Which of 11 crystals that contain tin has a shear modulus of 73.89 GPa, within 3.00 GPa, is settled here by calculating the candidates one after another with SevenNet-0+D3(BJ) in SevenNet 0.13.0. The table below lists the formation energy of each candidate, taken from earlier calculations.

```
candidate   structure  formation energy (eV/atom)
KLaSn2O6       P4/mmm                      -2.261
Ru2SnSeS2          Pc                      -0.551
HfSiSn2O8        C2/m                      -2.420
SiSnN2O            Cc                      -1.020
Al4SnPbO8          Pm                      -2.562
Si6GeSnO16       C2/m                      -2.450
Ba3ZrSn2O9      P-3m1                      -2.715
Cd4SiSnO8       F-43m                      -1.552
Zn2SiSnO6          R3                      -1.896
PtSn2SeS5          Cm                      -0.490
SnSiO4         C222_1                      -2.118
```

Earlier results for crystals that contain tin show that those with a higher formation energy mostly have a lower shear modulus. This guides the choice among the candidates.

Starting with Si6GeSnO16, the calculation gives 161.02 GPa.

With the value too high, SiSnN2O follows, having a higher formation energy of -1.020 eV/atom. It gives 43.51 GPa.

Drawing a straight line through the last two results places the target near a formation energy of -1.390 eV/atom. The closest remaining candidate is Cd4SiSnO8, with -1.552 eV/atom, which yields 37.10 GPa.

With Cd4SiSnO8, the result departs from the target rather than approaching it, so formation energy does not account for everything. The search proceeds. Next comes KLaSn2O6, chosen for its lower formation energy of -2.261 eV/atom because the last result was too low, and it yields 75.32 GPa.

The tolerance is satisfied, which identifies this crystal as the one the search was looking for.